This search asks which share of Al replaced by Ge gives AlAs (wurtzite) a maximum gap near the Fermi level of 0.526 eV, within 0.100 eV. The calculations are done with r2SCAN in GPAW. Runs can be done at 0, 5.56, 12.5 and 25 %, but not at any setting in between or beyond.

At 0 %, the first result is 2.129 eV.

Starting at one end of the range gave a value above what we want. From here the search can only go one way, so we try 12.5 %. The result is 0.566 eV.

That falls close enough to 0.526 eV, and the search is done.